## Share of Se replaced by Te required for a chosen lattice parameter a in Cd4Se3S (P-43m)

At what share of Se replaced by Te does the lattice parameter a of Cd4Se3S (P-43m) reach 6.203 Å, within 0.010 Å? We answer this with PBEsol calculations in GPAW. Only 0, 33.3, 66.7 and 100 % can be used as settings for the runs.

The run at 0 % comes out at 6.008 Å. The opening run used the end setting and fell short. Only one side of the range is left to try, so the next run uses 33.3 %, giving 6.108 Å. The last two points, joined by a straight line, meet the target at about 65 %. We used 66.7 %, the nearest setting, which gives 6.207 Å. That falls within the tolerance, which ends the search after three runs.